**Finding a crystal with a given band gap among crystals with the zinc-blende structure**

Here we search 12 crystals with the zinc-blende structure for one whose band gap comes to 1.9 eV within 0.2 eV. Calculations with r2SCAN in GPAW 26.7.0 are run for one candidate at a time. Keep in mind that a different method, PBE, was used to relax the crystal structures before these calculations were done. We do not need to calculate the mean atomic mass, because it is already known for all candidates, and the table lists it.

| candidate | mean atomic mass (u) |
|---|---|
| GaSb | 95.7 |
| InP | 72.9 |
| HgTe | 164.1 |
| NaI | 74.9 |
| SiGe | 50.4 |
| TiGe | 60.2 |
| GaBi | 139.4 |
| BeO | 12.5 |
| ZnO | 40.7 |
| AlP | 29.0 |
| AgTe | 117.7 |
| InAs | 94.9 |

To choose among the candidates, we relied on a trend seen in earlier results for crystals with the zinc-blende structure: a higher mean atomic mass mostly goes with a smaller band gap. The first candidate is GaBi, and its band gap comes out as 0.0 eV. The result is below the target. Following the rule of thumb, we turn to a lower mean atomic mass and try GaSb (95.7 u), which gives 0.1 eV. Since we are below the target, we look for a lower mean atomic mass. For TiGe it is 60.2 u, and the result is 0.4 eV. That is too low. The next candidate should have a lower mean atomic mass, so we choose AlP, with 29.0 u, and obtain 2.0 eV. With this result the crystal meets the requirement, and the search stops.